Searching over the share of W replaced by Mo for a chosen lattice parameter b of VW3S8 (Pmm2)

Using PBE+D3(BJ) in VASP, I searched for the share of W replaced by Mo at which VW3S8 (Pmm2) has a lattice parameter b of 11.916 Å, within 0.003 Å. Keep in mind that calculations could only be done for 0, 33.3, 66.7 and 100 %.

First try: 33.3 %, which gives 11.908 Å. To see which way to go from a value that is too low, a second run at 100 % is needed. It gives 11.854 Å. That step went the wrong way, so the next run is at 0 %, on the other side. It gives 11.917 Å. Close enough: the result is within tolerance, and three runs were needed in total. Between the runs, an interpolation puts exactly 11.916 Å at roughly 3.7 %.